## A target maximum zone-centre phonon frequency without LO shift among crystals that contain niobium

Which of 10 crystals that contain niobium has a maximum zone-centre phonon frequency without LO shift of 211.8 cm⁻¹, within 10.0 cm⁻¹? To answer this, PET-OMat-S calculations are run in UPET on one candidate after another. For each candidate, the mean nearest-neighbour distance is already known from earlier calculations. These values are listed below.

| candidate | mean nearest-neighbour distance (Å) |
|---|---|
| ZrNb4N5 (R-3m) | 2.23 |
| TiNb3C2N2 (R3m) | 2.19 |
| TiTa2NbO8 (Pmmm) | 2.01 |
| NbSbO4 (Cmmm) | 2.06 |
| Sr2NbVO6 (P4/mmm) | 2.17 |
| TaNbRh6 (P4/mmm) | 2.75 |
| TaNb3Si8 (C222) | 2.57 |
| TaNbO4 (I4_1md) | 2.02 |
| Hf2NbVO8 (Pmm2) | 2.03 |
| Ti2NbVO8 (Cmm2) | 1.93 |

The choice was guided by a trend seen in earlier results for crystals that contain niobium, namely that a larger mean nearest-neighbour distance mostly comes with a lower maximum zone-centre phonon frequency without LO shift.

For TiNb3C2N2, the first candidate, the maximum zone-centre phonon frequency without LO shift is 664.4 cm⁻¹. The value exceeds the target, and the search therefore moves to a larger mean nearest-neighbour distance. For TaNbRh6, with a mean nearest-neighbour distance of 2.75 Å, the result is 213.7 cm⁻¹. This crystal is therefore the one that was sought, found after two runs.